The aim is to determine at which strain along [100] under uniaxial stress the volume per atom of Al2Ga2AsP3 (Pm) reaches 21.095 Å³, within 0.020 Å³. This is addressed with calculations at the PET-MAD-S 1.6 level in UPET 0.3.1. Calculations are available only at 0, +1.2, +2.4 and +3.6 %.

At 0 %, the starting point, the calculation gives 20.972 Å³. Because stretching a crystal usually gives it more volume, a value that is too low points to +1.2 % as the next setting. This run gives 21.108 Å³.

This satisfies the tolerance. The search therefore ends, having required two runs in total. Interpolated between the calculated points, exactly 21.095 Å³ would be attained at about +1.09 %.